This entry searches for the biaxial strain in its plane at which In2SeS (single layer) has a minimum direct gap of 1.429 eV, within 0.020 eV. All runs use WC in FLEUR. Before these calculations, all structures had been relaxed with PBEsol. Runs are available only at -1.2, 0, +1.2 and +2.4 %.

The first run is at +1.2 %. It gives 1.620 eV.

The value is above the target. With one run the direction is not known, so the second run is at 0 %. Result: 1.824 eV.

A linear estimate from the last two runs puts the target at about +2.3 %. The next run is at +2.4 %, the nearest setting. Result: 1.428 eV.

This is within the tolerance. The search ends.